### Pressure required for a given density of YScO3 (R-3c)

The aim is to find the pressure at which YScO3 (R-3c) has a density of 4.78 g/cm³, within 0.01 g/cm³. The density is calculated with MACE-MPA-0 in MACE 0.3.16. Runs are possible only at the following settings: 0, 1.5, 3, 4.5 and 6 GPa.

Run 1 is made at 0 GPa. Result: 4.73 g/cm³. The current value is too low. Since pressure raises the density, the next run moves to 1.5 GPa, which gives 4.78 g/cm³. That lies within the tolerance, so no further run is needed. Total: two runs.